**Mean nearest-neighbour distance of CuO (P4_2/mmc) as a function of thickness of a film with (101) faces**

Calculations with PBEsol, performed in Quantum ESPRESSO, are used to determine the thickness of a film with (101) faces at which CuO (P4_2/mmc) attains a mean nearest-neighbour distance of 1.8730 Å, within 0.0020 Å. The admissible settings for a run are limited to 7.6, 10.1, 12.6 and 15.1 Å.

The search begins at 7.6 Å, where the result is 1.8548 Å.

The value from the first run was too low, and that run already used an extreme setting. So the search can only go one way. 10.1 Å comes next and gives 1.8732 Å. This result lies within the tolerance, and the search ended.